### Search among crystals of space group P-3m1 for a wanted mean nearest-neighbour distance

This search went through 12 crystals of space group P-3m1 to find one with a mean nearest-neighbour distance of 1.970 Å, within 0.030 Å, with the mean nearest-neighbour distance obtained for each candidate in turn from PBEsol calculations in VASP. The table below gives the mean atomic mass of every candidate, which was known beforehand.

| candidate | mean atomic mass (u) |
|---|---|
| Re2W | 185 |
| YScN2 | 40 |
| Ca2Zn5Ni5 | 58 |
| YAl5N6 | 26 |
| YAl2InO6 | 35 |
| K2SnF6 | 35 |
| AlIn2As3 | 80 |
| FeMo2 | 83 |
| Li2TiN2 | 18 |
| Mg2SnS3 | 44 |
| GaNi9Ge2 | 62 |
| Li2CuI3 | 76 |

Among crystals of space group P-3m1, earlier results indicated that the mean nearest-neighbour distance was mostly larger where the mean atomic mass was higher. The search was guided by this.

We started with YScN2, which gave 2.327 Å.

Because the last result was too high, Li2TiN2, with a lower mean atomic mass of 18 u, was calculated next and gave 1.984 Å.

This was the crystal in question, found after two runs.